We sought the share of Ba replaced by Pb at which BaTiO3 (R3m) had a density of 7.827 g/cm³, within 0.100 g/cm³, and answered the question with PBE in VASP. Only the settings 0, 33.3, 66.7 and 100 % were open to calculation.

A first run was made at 0 %. It gave 5.720 g/cm³.

A value that was too low came from the first run, which had used the outermost setting. This left settings on a single side, and the run with 66.7 % that came next gave 7.088 g/cm³.

The value had moved the right way but not far enough. The next run was made further along, at 100 %, and gave 7.783 g/cm³.

This result met the target of 7.827 g/cm³ within the tolerance, which ended the search after three runs.